Which of 8 crystals that contain niobium has an effective electron mass of 0.684 mₑ, within 0.020 mₑ, is determined by calculating the effective electron mass for one candidate at a time with PW91 in VASP.

Earlier calculations give the band gap of every candidate, as listed in the following table.

| candidate | structure | band gap (eV) |
|---|---|---|
| NaLiTaNbO6 | R3 | 3.20 |
| Sr2ScNbO6 | P4/mmm | 0.71 |
| Ba3SrTaNbO9 | P3m1 | 3.17 |
| Nb2O5 | C2/m | 2.13 |
| KLiTaNbO6 | R3 | 2.68 |
| Li2TaNbS6 | R3 | 0.85 |
| Mg2ScNbO6 | P4/mmm | 0.99 |
| Li2TaNbSe6 | R3 | 0.39 |

For crystals that contain niobium, earlier results indicate that the effective electron mass is mostly larger where the band gap is larger. Candidates are chosen accordingly.

A value of 0.424 mₑ is calculated for the first candidate, Sr2ScNbO6. A larger band gap is sought because the last value is too low. The candidate Nb2O5 (2.13 eV) is taken and gives 0.683 mₑ. This crystal is therefore the one sought, and the search ends after two runs.